### Finding a crystal with a specified ionisation energy among films that contain magnesium

Among 10 films that contain magnesium, one with an ionisation energy of 7.1 eV (within 0.1 eV) is sought. Candidates are calculated one after the other with HSE06@PBE in GPAW 26.7.0. Structural relaxation was done separately with PBE, and the relaxed structures were used as input.

From earlier calculations, band gap is available for every candidate and is given in the table below.

\begin{tabular}{lrrr}
\hline
candidate & crystal structure & film & band gap (eV) \\
\hline
MgS(001) & – & 10 Å, Mg at the surface & 3.96 \\
MgTe(10-10) & – & 12 Å, Te at the surface & 3.19 \\
Mg2SeS(11-20) & P3m1 & 8.3 Å & 4.00 \\
Mg2Ge(111) & antifluorite & 3.7 Å & 1.10 \\
Mg2CdHgTe4(010) & Cm & 4.7 Å & 2.76 \\
Mg2ZnSi3N6(010) & Cm & 13.8 Å & 2.51 \\
Mg2Zn3SnSe3S3(10-10) & P31m & 18.1 Å & 1.93 \\
CaMgF4(010) & Cmmm & 3.6 Å & 6.02 \\
MgSiN2(11-20) & R3m & 9.3 Å & 2.84 \\
Mg6Te2SeS3(10-10) & P31m & 19.2 Å & 3.14 \\
\hline
\end{tabular}

For films that contain magnesium, earlier results show that a larger band gap mostly goes with a higher ionisation energy. This was used to guide the choice.

1. Mg2Zn3SnSe3S3(10-10) was calculated first and gives 5.2 eV.
2. The value is too low. A candidate with a larger band gap, MgS(001) at 3.96 eV, was calculated next and yields 6.3 eV.
3. A straight line through the last two results puts the target at a band gap of about 5.44 eV. Of the remaining candidates, CaMgF4(010) comes nearest (6.02 eV), and it gives 8.6 eV.
4. The value is too high. A candidate with a smaller band gap, Mg2SeS(11-20) at 4.00 eV, was calculated next and yields 7.1 eV.

The result lies within tolerance, so this is the crystal being searched for.